# Which of the crystals of space group P4/nmm that contain germanium has the c-axis Drude plasma energy we want

The question was which of 10 crystals of space group P4/nmm that contain germanium comes to a c-axis Drude plasma energy of 2.885 eV, within 0.050 eV. I calculated the c-axis Drude plasma energy one candidate at a time with r2SCAN in the unnamed code.

Each candidate's volume per atom was already available from earlier calculations, and the table below lists them.

| candidate | volume per atom (Å³) |
|---|---|
| NiRuGe | 13.1 |
| ZrGeSb | 21.2 |
| NbGeSb | 19.1 |
| TaWGe | 16.4 |
| HfTiGe | 18.3 |
| NiPtGe | 13.6 |
| MoSiGe | 14.2 |
| TiGeSb | 18.8 |
| TaSiGe | 15.3 |
| YTiGe | 21.0 |

Since earlier results for crystals of space group P4/nmm that contain germanium show that a larger volume per atom mostly comes with a lower c-axis Drude plasma energy, I let this guide the choice. The first candidate was TaSiGe, with a c-axis Drude plasma energy of 4.797 eV. That is too high, so next I took a crystal with a larger volume per atom: ZrGeSb, whose volume per atom is 21.2 Å³. It gave 2.337 eV. A linear estimate from the last two results gives a volume per atom of roughly 19.9 Å³, so I took NbGeSb, the nearest of those left at 19.1 Å³, and got 2.066 eV. Contrary to the rule of thumb, NbGeSb took the value further from the target, which shows that the volume per atom does not decide everything. The search went on nonetheless. Being too low, the result pointed to a crystal with a smaller volume per atom. That was TaWGe, at 16.4 Å³, with a result of 2.874 eV. That makes this crystal the one being looked for, and the search stops here.